For LuScSi2O7 (C2), we seek the biaxial strain in the (001) plane giving a band gap of 4.85 eV, with a tolerance of 0.01 eV, from PBEsol calculations carried out in VASP 6.6.1. Calculations are available only at -3, -1.5, 0, +1.5 and +3 %.

Starting at 0 %, we obtain 4.76 eV.

This is below the target, and a single run does not show which way to move, so a second run is made at -1.5 %. It gives 4.82 eV.

The last step moved in the right direction but not far enough, so the next run is at -3 %, further on. It gives 4.85 eV.

This value falls within the tolerance, and no further runs are needed.

For reference, the table gives all runs in the sequence in which they were performed.

```
strain (%),band gap (eV)
0,4.76
-1.5,4.82
-3,4.85
```